### Matching a target maximum zone-centre phonon frequency without LO shift within crystals with the zinc-blende structure

Among 13 crystals with the zinc-blende structure, I searched for one with a maximum zone-centre phonon frequency without LO shift of 297 cm⁻¹, to within 9 cm⁻¹, calculating candidates one by one with r2SCAN in GPAW 26.7.0. For reference, here is the bulk modulus of every candidate from earlier calculations.

```
candidate,bulk modulus (GPa)
HgS,57.7
HgSe,49.8
CdSe,52.4
HgTe,40.3
MgS,60.1
InSb,44.7
GeSn,55.4
CdTe,41.0
ZnTe,49.7
InP,69.1
BAs,143.1
ZnSe,65.6
ZnS,79.6
```

Among crystals with the zinc-blende structure, a higher bulk modulus has mostly gone with a higher maximum zone-centre phonon frequency without LO shift in earlier results, so I let that guide which candidate to try. I start with BAs, which gives 702 cm⁻¹. To bring the value down I go to a lower bulk modulus: InP at 69.1 GPa gives 296 cm⁻¹. I stopped here, since this crystal fits the target of 297 cm⁻¹.